For AlB3N4 (Imm2), the pressure is varied until the minimum direct gap comes to 2.46 eV within 0.03 eV, with each run calculated by PBE+D3 in SIESTA 5.4.2. These results rest on structures relaxed earlier with PBE+D3(BJ). Runs are possible only at the following settings: 0, 2, 4, 6 and 8 GPa.

Starting at 0 GPa, the calculation gives 2.82 eV.

Starting from an end setting gave a result that is too high. The search therefore proceeds in the one direction left open, to 4 GPa, where the result is 2.46 eV. This lies within the tolerance, so the search ends here.